The search concerns RbKCa2F6 (Fm-3m) and asks which strain along [001] under uniaxial stress brings its minimum direct gap to 8.52 eV, within 0.01 eV. The answer is obtained from HSE06@PBE calculations in GPAW 26.7.0. Prior to these calculations, the structures had been relaxed with r2SCAN. Calculations are available only at 0, +1, +2 and +3 %.

The first run, at 0 %, gives 8.57 eV. A value that is too high at the very edge of the range leaves only one direction open. Accordingly, +2 % is tried next, with a result of 8.48 eV. On a linear estimate from the last two points, the target would be met at about +1.1 %. A run at +1 %, the nearest setting available, gives 8.52 eV. This satisfies the tolerance. The search therefore ends, having required three runs in total.